This section describes a search for the biaxial strain in the (001) plane that brings the volume per atom of HfO2 (P2_1/c) to 11.826 Å³, within 0.020 Å³. All runs use PBE in VASP 6.6.1. Runs can be carried out at -1.5, -0.75, 0, +0.75 and +1.5 % only.

Starting at 0 %, the value obtained is 11.670 Å³. At this stage the result is too low. It is known that stretching a crystal usually gives it more volume. The search therefore moves to +0.75 %, where the calculated value is 11.767 Å³. A linear estimate based on the last two results places the target near +1.21 %. The run is made at the closest available setting, +1.5 %, and yields 11.870 Å³. The target of 11.826 Å³ lies between the results for +0.75 % and +1.5 %, which are neighbouring settings, but neither result is within the tolerance. The closer of the two is +1.5 %, with 11.870 Å³. Linear interpolation between the two results places the target at about +1.18 %.